There are 10 crystals of space group P2_1 to choose from, and the target is a density of 7.784 g/cm³, within 0.100 g/cm³. Each candidate gets its own PET-OMat-S+D3(BJ) calculation in UPET.

The table below lists the mean atomic mass of each candidate, known beforehand.

```json
[
  {"candidate": "ScAlInN3", "mean atomic mass (u)": 38.13},
  {"candidate": "NiRuSi2", "mean atomic mass (u)": 53.98},
  {"candidate": "HfTiO4", "mean atomic mass (u)": 48.39},
  {"candidate": "ZrHfO4", "mean atomic mass (u)": 55.62},
  {"candidate": "AlInAsN3", "mean atomic mass (u)": 43.12},
  {"candidate": "AlGaInN3", "mean atomic mass (u)": 42.26},
  {"candidate": "TiGeO4", "mean atomic mass (u)": 30.75},
  {"candidate": "YAlInN3", "mean atomic mass (u)": 45.45},
  {"candidate": "CrI2", "mean atomic mass (u)": 101.93},
  {"candidate": "CoIrSi2", "mean atomic mass (u)": 76.83}
]
```

Among crystals of space group P2_1, a higher mean atomic mass has mostly gone together with a higher density in earlier results, and that pattern guides the search.

The first candidate is AlInAsN3, and its density comes out as 5.503 g/cm³.

Since the value is below the target, ZrHfO4 follows, its mean atomic mass of 55.62 u being higher. It returns 7.939 g/cm³.

The last two points suggest, along a straight line, a mean atomic mass near 54.82 u. Among those left, NiRuSi2 is closest at 53.98 u, and its result is 7.559 g/cm³.

After three runs, the search ends without a match. Judging by the results so far and the rule that steered the search, the crystal being sought should have a mean atomic mass between 53.98 u and 55.62 u, yet none of the untried candidates falls in that range. The nearest result came from ZrHfO4, at 7.939 g/cm³.